## Determination of the biaxial strain in the (100) plane at which Ta2CN (P4/nmm) attains a prescribed density

The following question is considered: at which biaxial strain in the (100) plane is a density of 14.207 g/cm³ obtained for Ta2CN (P4/nmm), within 0.020 g/cm³? It is answered by calculations with SevenNet-0 in SevenNet. The settings open to calculation are restricted to 0, +1, +2 and +3 %.

At 0 %, the first run yields 14.460 g/cm³. The value obtained so far is too high. Since stretching a crystal usually lowers its density, the next run is made at +1 %, which gives 14.330 g/cm³. If the last two runs are joined by a straight line, the target is reached at about +1.9 %. The nearest setting that can be used is +2 %, where the value is 14.199 g/cm³. This value lies within the tolerance of the target, so the search is concluded after three runs.